# Reaching a wanted volume per atom in PbS (rock salt): a scan of the share of Pb replaced by Sn

The question here is which share of Pb replaced by Sn brings the volume per atom of PbS (rock salt) to 24.688 Å³ within 0.100 Å³. It is answered with PET-OMAD-S calculations in UPET 0.3.1. The choice is limited to 0, 25, 50, 75 and 100 %, because runs were possible only at these settings.

Starting at 0 % gives a value of 25.736 Å³. With the first run at the limit of the range and its value too high, only the settings on the far side were left to try. 25 % came next and gave 25.222 Å³. A straight line through the last two runs reaches the target at about 51 %. The nearest available setting is 50 %, which gives 24.687 Å³. The difference from the target is within the tolerance, and the search was complete after three runs.